A wanted mean nearest-neighbour distance among crystals that contain bismuth

Which of 10 crystals that contain bismuth has a mean nearest-neighbour distance of 2.4270 Å, within 0.0500 Å? Candidates are calculated one by one with PBEsol in SIESTA 5.4.2.

Candidates with their known mean atomic mass:

```
candidate              mean atomic mass (u)
Pb5Bi (R32)                             207
Ca4Bi2PN (Amm2)                          78
Na3Bi (P6_3/mmc)                         69
LiPbBi (half-Heusler)                   141
Ge2Bi2Te4Se (Cm)                        128
Al2RuBiO6 (R3)                           46
YBi2IO4 (P4/mmm)                         87
Bi2SbCl (R-3m)                          144
Sr2ScBiO6 (R-3)                          53
NaBi2 (cubic Laves)                     147
```

The choice rests on earlier results for crystals that contain bismuth. There, the mean nearest-neighbour distance is mostly larger where the mean atomic mass is higher.

First up: Pb5Bi. Result: 3.4970 Å.

The last result is above the target, so the search moves to a lower mean atomic mass. YBi2IO4, with 87 u, gives 2.4468 Å.

This is the crystal that was looked for.